## Identification of a crystal with a given longitudinal speed of sound among crystals of space group P-4m2

The aim was to identify, among 11 crystals of space group P-4m2, a crystal whose longitudinal speed of sound equals 4.767 km/s to within 0.050 km/s. Calculations at the EAM level were run with LAMMPS for one candidate at a time. From earlier calculations, the following values of mean nearest-neighbour distance are available for the candidates.

\begin{tabular}{lr}
\hline
candidate & mean nearest-neighbour distance (Å) \\
\hline
Co2Ni3Cu3 & 2.5070 \\
Fe2Co3Cu3 & 2.5276 \\
FeCo3Ni3Pd & 2.5112 \\
FeCo2Ni4Pt & 2.4951 \\
Fe2Ni3Au3 & 2.6158 \\
Co3Pd3PtW & 2.6654 \\
FeCo2Ni4Pd & 2.5068 \\
Fe2Co3Ni3 & 2.5087 \\
Fe2Ni3Pt3 & 2.5503 \\
Ta5Pt2W & 2.6747 \\
TaPt2W5 & 2.6276 \\
\hline
\end{tabular}

Since, for crystals of space group P-4m2, a larger mean nearest-neighbour distance has mostly been accompanied by a lower longitudinal speed of sound in earlier results, candidates are chosen with this in view.

The calculations began with Fe2Ni3Pt3, whose longitudinal speed of sound came out as 4.226 km/s. Since the last result was too low, a candidate with a smaller mean nearest-neighbour distance was taken. For FeCo2Ni4Pt (2.4951 Å), 4.904 km/s was obtained. Drawing a straight line through the previous two results pointed to a mean nearest-neighbour distance of about 2.5063 Å. Among those left, FeCo2Ni4Pd (2.5068 Å) was closest. Its result was 5.145 km/s. Against expectation, the value for FeCo2Ni4Pd lies further from the target. Evidently the mean nearest-neighbour distance does not determine the outcome alone. The search was continued. A result above the target was obtained, so Fe2Co3Cu3 was selected, having a larger mean nearest-neighbour distance of 2.5276 Å. The calculation gave 4.763 km/s. This crystal meets the tolerance and is recorded as the result of the search, which required four runs.